# Looking through crystals of space group Pmmn that contain oxygen for the right lattice parameter a

Which of these 12 crystals of space group Pmmn that contain oxygen has a lattice parameter a of 3.42 Å, within 0.02 Å? We calculate the lattice parameter a one candidate at a time with PBE+D3(BJ) in VASP. Here is the mean atomic mass of each candidate, which we already know:

| candidate | mean atomic mass (u) |
|---|---|
| InBrO | 70.24 |
| AlIO | 56.63 |
| V2O5 | 25.98 |
| VClO | 34.13 |
| TiBrO | 47.92 |
| Nb2O5 | 37.97 |
| AlOF | 20.66 |
| InClO | 55.42 |
| AlClO | 26.14 |
| VBrO | 48.95 |
| TiClO | 33.11 |
| VOF | 28.65 |

Previous calculations on crystals of space group Pmmn that contain oxygen show a pattern: where the mean atomic mass is higher, the lattice parameter a is mostly larger as well. This steers our choice. The search opens with TiClO. Its lattice parameter a is 3.23 Å. The result is below the target, so the next pick has a higher mean atomic mass. That is TiBrO, with 47.92 u, and it gives 3.35 Å. From the last two points, a straight line suggests a mean atomic mass of about 56.56 u. We picked AlIO, the closest remaining candidate at 56.63 u, and got 3.50 Å. A linear estimate from the last two results points to a mean atomic mass near 51.98 u. The nearest remaining candidate is VBrO (48.95 u), which gives 3.41 Å. That matches the target of 3.42 Å, so this crystal is our answer and the search is done.